**Screening crystals that contain cadmium for a chosen effective hole mass**

Task: among 10 crystals that contain cadmium, find one whose effective hole mass is 0.259 mₑ, within 0.060 mₑ. Candidates are computed one after another. We use PBE in Quantum ESPRESSO.

The band gap of every candidate is known from earlier calculations. It is shown below.

<table>
<tr><th>candidate</th><th>band gap (eV)</th></tr>
<tr><td>Mg3Zn2CdSe6 (P3m1)</td><td>1.20</td></tr>
<tr><td>Mg2CdHgTe4 (Cm)</td><td>0.88</td></tr>
<tr><td>BeCd2HgTe4 (Pm)</td><td>0.56</td></tr>
<tr><td>MgAl4CdO8 (F-43m)</td><td>3.49</td></tr>
<tr><td>Ba3Mg2CdB3O9F3 (R3)</td><td>3.54</td></tr>
<tr><td>Be4CdSe5 (I-4m2)</td><td>2.26</td></tr>
<tr><td>Y4CdAs4S (R3m)</td><td>1.07</td></tr>
<tr><td>MgTi2CdO6 (R3)</td><td>3.16</td></tr>
<tr><td>ZnCd4S5 (Imm2)</td><td>1.11</td></tr>
<tr><td>Zn3Cd3Te2Se2S2 (Pc)</td><td>0.63</td></tr>
</table>

For crystals that contain cadmium, band gaps and effective hole masses mostly rise together in earlier results. So a larger band gap points to a larger effective hole mass. The choice follows this rule. The first candidate is MgAl4CdO8. Its effective hole mass comes out as 1.069 mₑ. The value is too high. We choose Be4CdSe5, whose band gap is smaller, at 2.26 eV. It returns 0.445 mₑ. Too high. The next candidate needs a smaller band gap. We take Mg3Zn2CdSe6, at 1.20 eV. The result is 0.449 mₑ. Mg3Zn2CdSe6 did not behave as expected. Its value moved away from the target. The band gap alone does not decide the result. We continue. Since the result is too high, we look for a smaller band gap. Mg2CdHgTe4 has 0.88 eV. Its result is 0.232 mₑ. This crystal is the one we were looking for. The search ends.